We look for the isotropic strain at which P (black phosphorus) has a pressure of 2.4 GPa, within 0.2 GPa, using r2SCAN+rVV10 in the unnamed plane-wave code. Keep in mind that runs can be done only at -2.29, -2.06, -1.65, -0.32, +1.01 and +1.08 %.

The search begins with a run at +1.01 %, which gives -1.3 GPa. Because compressing the lattice raises the pressure, a value that is too low calls for -1.65 % next. This run gives 2.4 GPa. The result lies within the tolerance, and the search is done after two runs.